# Finding the biaxial strain in the (001) plane that gives Ba2ZnSb2 (Ibam) a prescribed strain normal to the plane

At what biaxial strain in the (001) plane does the strain normal to the plane of Ba2ZnSb2 (Ibam) come to -0.21 %? A result within 0.05 % is accepted, and each run is made with PBE in SIESTA. The settings at which a calculation may be performed are restricted to -1, -0.5, +0.5 and +1 %.

The search is begun at +1 %, where -0.46 % is found. It is known that a crystal that is stretched in a plane usually gets thinner across it. With the current value too low, the setting is therefore moved to +0.5 %, and -0.23 % is obtained. The required value, -0.21 %, is reproduced within the tolerance, and the search is concluded.